# Locating the share of Na replaced by Li at which NaCl (rock salt) attains a given lattice parameter a

Using GPAW 26.7.0 with r2SCAN, we determine the share of Na replaced by Li at which the lattice parameter a of NaCl (rock salt) comes to 5.391 Å, allowing a tolerance of 0.020 Å. Runs are limited to 0, 25, 50 and 75 %, and no intermediate settings are available.

A first calculation is made at 25 % and gives 5.505 Å.
As the result is too high and the direction of change is not yet known, a second calculation follows at 75 %. It yields 5.270 Å.
The last two results define a straight line that meets the target at about 49 %. At 50 %, the nearest setting available, the value is 5.396 Å.
With this, the target of 5.391 Å is met within the tolerance, and the search stops here.